The volume per atom of Ba4Ti5PbO15 (P4/mmm) should come to 12.568 Å³, within 0.005 Å³. The question is which strain along [110] under uniaxial stress achieves this. Runs with r2SCAN in VASP 6.6.1 are used to find out. Only -1.5, -1, -0.5 and 0 % can be used. Other settings are not available for runs.

At 0 %, the first calculation gives 12.667 Å³.

The value so far is too high. It is known that stretching a crystal usually gives it more volume. The next setting is therefore -0.5 %. It gives 12.633 Å³.

The last two runs suggest, on a straight line, a setting of about -1.46 %. The nearest available one is -1.5 %. At -1.5 %, the value is 12.567 Å³.

That is close enough to 12.568 Å³. No further runs are needed.